We want to know the strain along [001] under uniaxial stress at which Cd5Te2SeS2 (I-4m2) has a band gap of 0.446 eV, to within 0.007 eV. The runs below were done with PBE in VASP 6.6.1. Calculations are available only at the following settings: -2.4, -1.2, 0, +1.2 and +2.4 %.

Starting at -2.4 %, we obtain 0.467 eV.

With the first run at the edge of the range and its value too high, there is just one direction left. We continue with 0 % and obtain 0.399 eV.

A straight line through the last two runs reaches the target at about -1.7 %. The nearest setting available is -1.2 %, which gives 0.433 eV.

No setting reaches the target. The neighbouring settings -2.4 % and -1.2 % give results on either side of 0.446 eV, but neither is within the tolerance. The closer one is -1.2 %, with 0.433 eV. A straight line between the two results reaches 0.446 eV at about -1.7 %.